Adjusting the pressure to set the change in volume per atom of SnSiO4 (F-43m)

We sought the pressure at which SnSiO4 (F-43m) had a change in volume per atom of -1.884 %, within 0.070 %, and answered the question with MACE-MPA-0 in MACE. No settings other than 0.5, 1, 1.5 and 2 GPa could be used for the runs.

A first run was made at 1 GPa. It gave -0.954 %. As the result lay above the target and the direction was not yet known, a second run was made at 1.5 GPa. This gave -1.414 %. A linear estimate from the last two runs placed the target near 2.01 GPa. The run was made at the nearest available setting, 2 GPa, and gave -1.860 %. This result met the target of -1.884 % within the tolerance, which ended the search after three runs.